# Target mean nearest-neighbour distance for SiGeSnN4 (Pm): search over biaxial strain in the (001) plane

The search looks for the biaxial strain in the (001) plane that brings the mean nearest-neighbour distance of SiGeSnN4 (Pm) to 1.8228 Å within 0.0007 Å, using PET-OMAD-S calculations in UPET 0.3.1. Only the settings -2, -1, 0, +1 and +2 % are available for runs.

Run 1 at +1 %: 1.8190 Å. The value is too low, and stretching a crystal usually moves its atoms apart. The next setting is therefore +2 %, with a result of 1.8227 Å. The target is met at +2 %, with 1.8227 Å.